We wanted to find the pressure at which PtSe2 (CdI2 type) had a volume per atom of 19.53 Å³, give or take 0.02 Å³. For that we ran LDA in SIESTA. Only the settings 0, 0.5, 1, 1.5 and 2 GPa are admissible for the calculations.

To begin with we ran at 0 GPa, and the result was 19.67 Å³.

Since pressure lowers the volume per atom, and our value was too high, we went to 0.5 GPa next. It came out at 19.53 Å³. So we had hit the target within the tolerance and stopped.